To find the pressure that brings the density of PtSi (Pnma) to 12.6 g/cm³ (tolerance 0.1 g/cm³), we ran a series of r2SCAN calculations in VASP. Within this study, runs can be made at 0, 5, 10 and 20 GPa and at no other setting.

At 0 GPa, the initial calculation yields 12.3 g/cm³. At this stage the result was too low. It is known that pressure raises the density, so 5 GPa was chosen next, giving 12.6 g/cm³. Since this result is within the tolerance, no further runs were needed. In total, the search took two runs.